Selection from crystals that contain gallium by effective electron mass

Using VASP with r2SCAN, the effective electron mass was computed candidate by candidate to find which of 11 crystals that contain gallium comes to 0.26 mₑ within 0.02 mₑ. For reference, the table below lists the minimum direct gap of all candidates, taken from earlier calculations.

| candidate | structure | minimum direct gap (eV) |
|---|---|---|
| Al2GaBAs4 | Cm | 0.54 |
| YScGaN3 | C2/m | 1.50 |
| Al3Ga2As4P | Imm2 | 1.67 |
| ScAlGa4N6 | Cm | 2.84 |
| ScGa5N6 | R3 | 2.59 |
| ScAl3Ga2N6 | C2/m | 3.52 |
| Al2GaInS6 | P-6m2 | 0.71 |
| Ga3Ru | P4_2/mnm | 0.91 |
| Ga2Se3 | Pnma | 1.68 |
| GaInCu2S4 | I-42m | 0.61 |
| Ga8As5P3 | Amm2 | 1.40 |

Since, for crystals that contain gallium, a larger minimum direct gap has mostly been found together with a larger effective electron mass, this trend served as a guide for the choice.

1. The search opens with ScAl3Ga2N6, whose effective electron mass comes out at 0.67 mₑ.
2. The value lies above the target. The search therefore moves to ScGa5N6, whose minimum direct gap of 2.59 eV is smaller, and obtains 0.22 mₑ.
3. From a straight line through the two most recent results, the target corresponds to a minimum direct gap of roughly 2.67 eV. The nearest remaining candidate, ScAlGa4N6 (2.84 eV), gives 0.23 mₑ.

No crystal meeting the criterion was found. Taken together, the computed results and the search rule place the required minimum direct gap between 2.84 eV and 3.52 eV, and none of the candidates not yet computed lies in this window. The nearest value obtained was 0.23 mₑ, for ScAlGa4N6.